To find which of 12 crystals that contain bismuth has a maximum zone-centre phonon frequency without LO shift of 263.4 cm⁻¹ within 20.0 cm⁻¹, I calculated the maximum zone-centre phonon frequency without LO shift for one candidate at a time with PET-OMat-S in UPET 0.3.1.

The mean atomic mass is already known for every candidate, as listed below.

```
candidate,structure,mean atomic mass (u)
Sc3BBi,Pm-3m,70.9
K3Ag3Bi2,P-6m2,107.4
Li4CuAgBi2,R3m,77.1
Zn6GaBi,R-3m,83.9
K2NbBiO6,P4/mmm,47.6
LaRuBi2O6,R3,75.4
GaNi6Bi,Pmm2,78.9
PbBi,rock salt,208.1
TiAlBi2O6,R3,58.9
AlInBiAs,Pmm2,106.4
CuBiTe2,R3m,131.9
LaFeBiO,P4/nmm,104.9
```

For crystals that contain bismuth, previous results suggest that the mean atomic mass and the maximum zone-centre phonon frequency without LO shift tend to move in opposite directions. So a candidate with a higher mean atomic mass is likely to have a lower maximum zone-centre phonon frequency without LO shift. The calculation for K2NbBiO6, the first candidate, gives 653.6 cm⁻¹. The result is above the target, so I moved to a crystal with a higher mean atomic mass, namely CuBiTe2 (131.9 u). That gives 170.5 cm⁻¹. The linear estimate through the last two runs is a mean atomic mass near 115.7 u. The best match left is K3Ag3Bi2, with 107.4 u, giving 192.9 cm⁻¹. Too low. A lower mean atomic mass should help, so Zn6GaBi is next, with a mean atomic mass of 83.9 u, and it gives 162.5 cm⁻¹. The result for Zn6GaBi moved away from the target. The mean atomic mass is a guide here, not the whole story. We are below the target, so I chose TiAlBi2O6, which has a lower mean atomic mass (58.9 u). The calculation gives 640.9 cm⁻¹. Fitting a straight line to the last two results gives a mean atomic mass of about 78.6 u. The remaining candidate closest to that is GaNi6Bi (78.9 u), and it comes out at 254.7 cm⁻¹. So this crystal is the one, found after six runs.